Task: find the biaxial strain in the (010) plane at which the volume per atom of NiPt2IrSi4 (Pm) reaches 13.961 Å³, within 0.008 Å³. Calculations with PBEsol in Quantum ESPRESSO answer this. At -0.5, 0, +0.5 and +1 % a run is possible, and at no other setting.

The first run, at 0 %, gives 13.909 Å³.

The value so far is too low. Since stretching a crystal usually gives it more volume, the next setting is +0.5 %. It gives 13.961 Å³.

That is within the tolerance of the target, so the search ends.